The biaxial strain in the (010) plane at which TiTaAl2 (Amm2) attains a prescribed density

The aim is to determine the biaxial strain in the (010) plane at which the density of TiTaAl2 (Amm2) reaches 7.40 g/cm³ to within 0.02 g/cm³. The question is addressed through calculations with PBEsol in VASP. Runs were possible at -1, 0, +1 and +2 % only, and the discussion below is confined to these settings.

A first run is made at 0 %, yielding 7.30 g/cm³. At -1 %, the calculation gives 7.41 g/cm³. This setting was selected because the preceding value was too low and because stretching a crystal usually lowers its density. With this result, the target of 7.40 g/cm³ is met within the tolerance, and the search concludes after two runs. An interpolation between the runs places the exact value of 7.40 g/cm³ at approximately -0.91 %.